## Solving for the strain along [1-100] under uniaxial stress at which MgHgTeSe (R3m) reaches a target density

We seek the strain along [1-100] under uniaxial stress at which MgHgTeSe (R3m) has a density of 5.61 g/cm³, within 0.01 g/cm³. The calculations use MACE-MPA-0 in MACE 0.3.16. We can run the calculation at -4.5, -3, -1.5 and 0 %, and at no other setting.

The search begins at 0 %. This gives 5.54 g/cm³. The value so far is too low. We know that stretching a crystal usually lowers its density. The next setting is therefore -3 %. It gives 5.61 g/cm³. This matches the target of 5.61 g/cm³ within the tolerance. The search ends after two runs.